Calculations with MACE-MPA-0 in MACE 0.3.16 were used to find the pressure at which TiCrN2 (R-3m) has a lattice parameter c of 13.951 Å, within 0.003 Å. Calculations are available only at 0, 1.5, 3, 4.5 and 6 GPa.

We started at 0 GPa and obtained 14.016 Å.
So far the result is too high. It is known that pressure usually shortens the lattice parameters. The search therefore moves to 3 GPa. There the value is 13.979 Å.
The last change moved toward the target but fell short. A run further on, at 4.5 GPa, gave 13.964 Å.
The last two runs define a straight line that meets the target at roughly 5.8 GPa. The nearest setting we could use was 6 GPa, and it gave 13.950 Å.
This lies within the tolerance of the target value. No further runs are needed.

The table below lists all runs described above in the order in which they were performed.

```json
[
  {"pressure (GPa)": 0, "c (Å)": 14.016},
  {"pressure (GPa)": 3, "c (Å)": 13.979},
  {"pressure (GPa)": 4.5, "c (Å)": 13.964},
  {"pressure (GPa)": 6, "c (Å)": 13.950}
]
```